# Identifying a crystal of suitable density of states near the Fermi level among crystals that contain zirconium

The search covers 16 crystals that contain zirconium and seeks a density of states near the Fermi level of 0.86 states/eV per atom, within 0.04 states/eV per atom. The density of states near the Fermi level of each candidate is calculated separately with r2SCAN+rVV10 in VASP. The geometries had been optimized with PBE prior to the calculations reported here.

The candidates and their known mean atomic mass are listed in the table below.

| candidate | structure | mean atomic mass (u) |
|---|---|---|
| ZrTaSiC | R3m | 78 |
| ZrIr | CsCl type | 142 |
| ZrTaMn | Imma | 109 |
| ZrHf2Nb2N5 | R3m | 70 |
| ZrSiO | P4/nmm | 45 |
| MgZr4GeC2 | P-6m2 | 61 |
| ZrHfCrN3 | P3m1 | 61 |
| ZrVMn | Imma | 66 |
| ZrHfAlN3 | P3m1 | 56 |
| Zr4CoAu | I422 | 103 |
| ZrMoN2 | P-3m1 | 54 |
| Zr4CoHg | I422 | 104 |
| ZrTi4N5 | Immm | 35 |
| Zr4HgGeC2 | P-6m2 | 83 |
| Zr2HfCN2 | Immm | 67 |
| ZrTi4N5 | I4/m | 35 |

Among crystals that contain zirconium, a higher mean atomic mass mostly goes with a higher density of states near the Fermi level, according to earlier results. The search makes use of this. The search starts with ZrHf2Nb2N5, whose density of states near the Fermi level comes out as 0.35 states/eV per atom. To raise the value, the next candidate is ZrTaMn, with a higher mean atomic mass of 109 u. Its result is 0.71 states/eV per atom. Too low a value calls for a higher mean atomic mass, so ZrIr (142 u) follows. It gives 0.88 states/eV per atom. With this result the search for a crystal matching 0.86 states/eV per atom is complete.